Exercise: at which pressure does the density of GeSb2Te2Se2 (I-4m2) reach 6.257 g/cm³, within 0.020 g/cm³? Calculations with MACE-MPA-0 in MACE answer this. Only the settings 0, 1, 2 and 4 GPa can be used for runs.

At 0 GPa, the first run gives 6.014 g/cm³. The value is too low. We know that pressure raises the density, so 2 GPa is the setting to try, and it yields 6.267 g/cm³. This is within the tolerance, and the search stops here, after two runs.